### Matching a set refractive index within crystals of space group P6_3/mmc

Candidates: 13 crystals of space group P6_3/mmc. Target: a refractive index of 1.989, within 0.050. Method PBEsol, code VASP, one candidate per run. From earlier calculations, the minimum direct gap values are as follows.

| candidate | minimum direct gap (eV) |
|---|---|
| CsCaBr3 | 4.101 |
| LiAlC | 2.125 |
| CsYO2 | 3.016 |
| YGaO3 | 2.952 |
| LiNbO2 | 1.664 |
| KLiTe | 2.368 |
| K3Mo2ClO7 | 3.317 |
| RbMgBO3 | 4.087 |
| MgAgBO3 | 1.357 |
| CsMgBr3 | 4.085 |
| LiLaO2 | 3.326 |
| LiO | 2.124 |
| CsZnBr3 | 3.241 |

Among crystals of space group P6_3/mmc, a larger minimum direct gap mostly goes with a lower refractive index, according to earlier results. The search uses this.

For K3Mo2ClO7, the first candidate, the refractive index comes out as 1.724. The result falls short of the target. Next is a crystal with a smaller minimum direct gap, YGaO3 (2.952 eV), which gives 2.061. The straight line through the last two results reaches the target at a minimum direct gap of about 3.030 eV, and CsYO2 (3.016 eV) is closest among those left. It gives 2.003. The target value 1.989 is met by this crystal, and the search stops.